Which pressure brings the density of LiMo3S6 (P-3m1) to 5.21 g/cm³, within 0.02 g/cm³, was established by successive PBE+D3(BJ) calculations with VASP. Calculations are available only at 0, 1.5, 3 and 4.5 GPa, so the search is confined to these settings.

Starting at 0 GPa, the calculation gives 5.10 g/cm³. Because pressure raises the density, a result that is too low points to the side of the range where 1.5 GPa lies, and the run at that setting gave 5.22 g/cm³. That result falls within the tolerance, which brought the search to an end.